# Setting the volume per atom of InP (rock salt) by share of In replaced by Ga

This memo records a search for the share of In replaced by Ga at which InP (rock salt) has a volume per atom of 19.019 Å³, within 0.200 Å³, using r2SCAN in the unnamed code. Calculations can be carried out for 0, 25, 50, 75 and 100 % only, and at no other setting.

The first run, at 25 %, gives 19.874 Å³. With the value too high and no direction yet known, the next setting is 0 %. Result: 20.743 Å³.

From a straight line through the two latest results, the target falls at roughly 50 %. The closest available setting is 50 %. It yields 18.927 Å³. This satisfies the tolerance, so no further runs are needed. Total: three runs.